Search over pressure for a set lattice parameter c of AuBi3 (P4/mmm)

Goal for AuBi3 (P4/mmm): find the pressure that gives a lattice parameter c of 12.10 Å, to within 0.01 Å. Runs are done in SIESTA at the WC level. Runs can be done only at 0, 1, 2, 3 and 4 GPa.

At 0 GPa the result is 12.21 Å. So far the value is too high. Known from physics: pressure usually shortens the lattice parameters. Next run uses 1 GPa and gives 12.15 Å.

Drawing a straight line through the two latest results points to roughly 1.8 GPa. At 2 GPa, the nearest setting, the value is 12.10 Å. This meets the target of 12.10 Å. Search ends.